Finding the thickness of a film with (110) faces at which GePb (zinc blende) reaches a target surface energy

We want a surface energy of 0.484 J/m² for GePb (zinc blende), within 0.004 J/m². The setting to change is the thickness of a film with (110) faces. All runs are PBE calculations in VASP. Only a fixed set of settings can be used. These are 4.5, 6.8, 9.1 and 11.4 Å.

Our first calculation is at 4.5 Å. It yields 0.397 J/m².

The first setting lies at the end of the range. Its value is too low. So the search continues on the one side that is left, with 6.8 Å. This gives 0.450 J/m².

This is closer, but still short of the target. The next run is at 11.4 Å, further on. The result is 0.491 J/m².

The target lies between the results at 6.8 Å and 11.4 Å. So we try 9.1 Å, which lies between them. It gives 0.482 J/m².

The value matches 0.484 J/m² within the tolerance, and no further run is needed.